At what strain along [110] under uniaxial stress does the density of MgSnTeSe (P4/mmm) come to 5.317 g/cm³, within a tolerance of 0.006 g/cm³? This is settled by calculations at the PET-OMat-S level in UPET 0.3.1. Calculations are, however, available only at -1.5, -0.75, 0, +0.75 and +1.5 %, so the answer must be drawn from these settings alone.

The calculation at 0 % returns 5.292 g/cm³. It is known that stretching a crystal usually lowers its density. As the result obtained so far is too low, the search moves accordingly to -0.75 %, where the value is 5.321 g/cm³. As this is within the tolerance of the target, the search is complete, having required two runs in all.